Adjusting strain along [111] under uniaxial stress to reach a chosen band gap in AlAs (zinc blende)

Question: at which strain along [111] under uniaxial stress does the band gap of AlAs (zinc blende) reach 1.51 eV, within 0.01 eV? Calculations with r2SCAN+D4 in VASP are used to find out. We can set up runs at -3, -2, -1 and 0 % and at no other setting.

Run 1, at -2 %, yields 1.61 eV. With the value above target, the next run goes to -1 % to see the trend. It gives 1.71 eV. On a linear estimate the target lies at about -3.0 %. The closest setting that can be run is -3 %: 1.50 eV. Close enough to 1.51 eV. Stopped after three runs.